### Finding the pressure that gives B5As3N2 (Imm2) a target lattice parameter b

The aim was a lattice parameter b of 15.1876 Å for B5As3N2 (Imm2), to within 0.0200 Å, by adjusting the pressure. The calculations used PBE in VASP. Calculations can only be run at the following settings: 0, 4, 8, 12 and 16 GPa.

At 0 GPa, the calculation gives 15.2935 Å.

Because pressure usually shortens the lattice parameters, and the current value is too high, the appropriate next step is 4 GPa. The run there gives 15.1953 Å. That is close enough to the target of 15.1876 Å, and the search concludes after two runs.